Determination of the pressure yielding a specified lattice parameter a for Ti2AlMoC2 (P6_3mc)

Calculations with r2SCAN in VASP were used to find the pressure at which Ti2AlMoC2 (P6_3mc) attains a lattice parameter a of 3.017 Å, within 0.002 Å. Runs are restricted to the settings 0, 2.5, 5 and 7.5 GPa.

A first run was made at 0 GPa and gave 3.043 Å. The result up to this point was too high. This, together with the fact that pressure usually shortens the lattice parameters, led to 2.5 GPa being calculated next, and 3.030 Å was obtained. According to a straight line through the two latest results, the target lies at about 5.0 GPa. At 5 GPa, the nearest possible setting, 3.018 Å was obtained. This lies within the tolerance, and the search was ended after three runs.